### Minimum direct gap of crystals that contain boron: selection of a candidate

The minimum direct gap of 11 crystals that contain boron is calculated one candidate after another with PBEsol in VASP 6.6.1, until one is within 0.100 eV of 1.527 eV.

The table below lists the mean nearest-neighbour distance of each candidate, taken from earlier calculations.

| candidate | structure | mean nearest-neighbour distance (Å) |
|---|---|---|
| Al2GaB3N6 | Cm | 1.6672 |
| AlB2Sb3 | I-4m2 | 2.3638 |
| Sc2InB2N5 | R-3m | 2.0604 |
| AlB2As3 | Imm2 | 2.1377 |
| Al3Ga2BN6 | Cm | 1.7873 |
| AlB2As2P | P3m1 | 2.1137 |
| Y3Sc2BN6 | Cm | 2.0060 |
| BAs | wurtzite | 2.0631 |
| Sc4InBN6 | Cm | 1.9627 |
| Al3GaB2N6 | P31m | 1.7049 |
| ScB3N4 | P3m1 | 1.6193 |

The choice was guided by earlier results for crystals that contain boron, in which a larger mean nearest-neighbour distance mostly comes with a smaller minimum direct gap.

The first candidate is AlB2Sb3, with a minimum direct gap of 0.182 eV.

The value is under the target. Next is AlB2As3, whose mean nearest-neighbour distance is smaller, at 2.1377 Å. The result is 0.638 eV.

A straight line through the last two results puts the target at a mean nearest-neighbour distance of about 1.6969 Å. Of the candidates left, Al3GaB2N6 comes nearest, with 1.7049 Å, and it gives 3.851 eV.

A straight line through the last two results puts the target at a mean nearest-neighbour distance of about 2.0179 Å. Of the crystals left, Y3Sc2BN6 comes nearest, at 2.0060 Å, and gives 0.558 eV.

From the last two results, a linear estimate gives roughly 1.9174 Å for the mean nearest-neighbour distance. The candidate left that comes nearest is Sc4InBN6 (1.9627 Å). It gives 1.525 eV.

With this result the search is complete: this crystal is the one required.